Objective: the biaxial strain in the (0001) plane at which Zn3TeSeS (P3m1) has a density of 5.13 g/cm³, to within 0.01 g/cm³. Method: PBE+D3(BJ) as implemented in GPAW. Calculations are available only at the following settings: -1.5, -0.75, 0, +0.75 and +1.5 %.

The first run, at 0 %, gives 5.18 g/cm³.

The current value is too high. Since stretching a crystal usually lowers its density, the next run uses +1.5 % and gives 5.07 g/cm³.

Taking the last two results as linear gives about +0.68 % for the target. The nearest available setting is +0.75 %, with 5.12 g/cm³.

This lies within the tolerance, and the search ends.